**Finding the biaxial strain in the (110) plane at which La2CoO4 (I4/mmm) reaches a target volume per atom**

At which biaxial strain in the (110) plane does the volume per atom of La2CoO4 (I4/mmm) come to 13.869 Å³, within 0.030 Å³? Calculations with MACE-MPA-0, run in MACE 0.3.16, are used to settle this. Runs are possible only at the following settings: -2, -1, 0, +1 and +2 %.

The first run, at 0 %, gives 13.761 Å³. The value obtained so far is too low. Because stretching a crystal usually gives it more volume, the search moves to +1 %, which gives 13.887 Å³.

Since the result falls inside the tolerance, the search is complete after two runs. If the results are interpolated, exactly 13.869 Å³ corresponds to a setting of about +0.86 %.